At which strain along [100] under uniaxial stress does the volume per atom of CsAuSe (Cmcm) reach 39.5 Å³, within 0.1 Å³? Calculations with PBE in VASP 6.6.1 answer this. Calculations are available only at the following settings: 0, +1.2, +2.4 and +3.6 %.

At +3.6 %, the starting point, the result is 40.7 Å³. The value so far is too high. Since stretching a crystal usually gives it more volume, the next setting lies on the side that corrects this, and it is +2.4 %. It gives 40.3 Å³. A linear estimate from the last two runs places the target near 0.0 %. We take the nearest available setting, 0 %, and obtain 39.5 Å³. That is within the tolerance, and the search stops here.